This section identifies which of 10 crystals that contain oxygen reaches a volume per atom of 7.291 Å³ to within 0.200 Å³. Each candidate is calculated in turn with r2SCAN in the unnamed code.

The table below gives the known mean atomic mass for every candidate.

```
candidate           structure  mean atomic mass (u)
Ba3In2Se3O3              Imm2                    84
AlBO3                    R-3c                    17
CO2                  fluorite                    15
Hf2SiSnO8                Immm                    53
LaCoO3       cubic perovskite                    49
KNaNb2O6                  R3m                    34
InCuO2                   R-3m                    53
Hf3NbO8                  P2/m                    63
ScGaIn2O6               P-6m2                    44
SrBe3O4                 P-62c                    22
```

Earlier results for crystals that contain oxygen link a higher mean atomic mass to a larger volume per atom in most cases, and the candidates are chosen accordingly.

The calculation begins with Ba3In2Se3O3 and yields 25.479 Å³. The value is too high. We therefore turn to CO2, whose mean atomic mass is lower at 15 u, and obtain 7.393 Å³. This crystal meets the target, and no further candidates are examined.